Among 10 films that contain zirconium, one with a density of states near the Fermi level of 0.7 states/eV per atom to within 0.1 states/eV per atom was sought. Candidates were calculated one at a time with PBE in VASP.

Each candidate's mean nearest-neighbour distance has been obtained in earlier calculations. The values are summarised in the following table.

| candidate | crystal structure | film | mean nearest-neighbour distance (Å) |
|---|---|---|---|
| Zr3N2(0001) | R-3c | 10.5 Å | 2.184 |
| ZrTaMo(010) | Cmmm | 6.9 Å | 2.706 |
| ZrWN2(11-20) | P-6m2 | 7.3 Å | 2.094 |
| Zr3TiN2(010) | Amm2 | 3.8 Å | 2.151 |
| ZrTa2C3(001) | Immm | 19.3 Å | 2.232 |
| ZrSi2(001) | Cmcm | 5.5 Å | 2.543 |
| ZrTi5N6(100) | C2/m | 6.5 Å | 2.101 |
| Sc4Zr2Al3(11-20) | – | 7 Å, Zr at the surface | 2.901 |
| ZrTaB2(10-10) | R-3m | 5.8 Å | 2.118 |
| ZrNbZn2(010) | Amm2 | 7.9 Å | 2.641 |

Among films that contain zirconium, a larger mean nearest-neighbour distance has mostly gone with a higher density of states near the Fermi level in earlier results, and the choice of candidates follows this trend.

The first candidate is ZrTaMo(010), with a calculated density of states near the Fermi level of 1.5 states/eV per atom. As the value is above the target, Zr3N2(0001) is chosen next for its smaller mean nearest-neighbour distance of 2.184 Å, and it gives 0.7 states/eV per atom. This crystal is therefore the one sought, and the search ends here.